**Searching among crystals that contain carbon for a chosen Young's modulus**

The task is to find which of 12 crystals that contain carbon has a Young's modulus of 271.7 GPa, give or take 10.0 GPa. Each candidate is calculated in turn with PET-OMAD-S, using UPET 0.3.1.

Here is the formation energy for each candidate, as found in earlier calculations.

```json
[
  {"candidate": "TiNbC2", "structure": "P4/mmm", "formation energy (eV/atom)": -0.8173},
  {"candidate": "Cd4CCl4", "structure": "I4/mmm", "formation energy (eV/atom)": -0.3154},
  {"candidate": "TaNbC2", "structure": "P3m1", "formation energy (eV/atom)": -0.6619},
  {"candidate": "Ge3C", "structure": "Pmn2_1", "formation energy (eV/atom)": 0.3978},
  {"candidate": "TiAlMoC", "structure": "P-6m2", "formation energy (eV/atom)": -0.5535},
  {"candidate": "Si6SnC", "structure": "R3m", "formation energy (eV/atom)": 0.2390},
  {"candidate": "Ti3CN2", "structure": "C2/m", "formation energy (eV/atom)": -1.6678},
  {"candidate": "Ti3Al2W3C4", "structure": "P3m1", "formation energy (eV/atom)": -0.5514},
  {"candidate": "Cs3RbPd2C4", "structure": "Cm", "formation energy (eV/atom)": 0.0586},
  {"candidate": "HfMo2CN2", "structure": "P3m1", "formation energy (eV/atom)": -0.6338},
  {"candidate": "Si4GeC5", "structure": "P3m1", "formation energy (eV/atom)": -0.1319},
  {"candidate": "KTeCN", "structure": "Pbcm", "formation energy (eV/atom)": -0.1240}
]
```

The choice of candidates is guided by what earlier results show for crystals that contain carbon: a higher formation energy usually comes with a lower Young's modulus.

The first candidate is Ge3C, whose Young's modulus comes out at 147.3 GPa. This is too low, so the next candidate should have a lower formation energy: KTeCN, with -0.1240 eV/atom. It gives 16.5 GPa. The rule of thumb does not hold for KTeCN, whose result moved away from the target. Other things besides the formation energy matter, so the search continues. To bring the value up toward the target, we take TiNbC2, with a lower formation energy of -0.8173 eV/atom. Its result is 396.1 GPa. Following a straight line through the latest pair of results gives a formation energy of about -0.5901 eV/atom. At -0.5535 eV/atom, TiAlMoC is the closest candidate left, and it gives 263.9 GPa. With this, the target of 271.7 GPa is met within the tolerance, and the search among the crystals is over.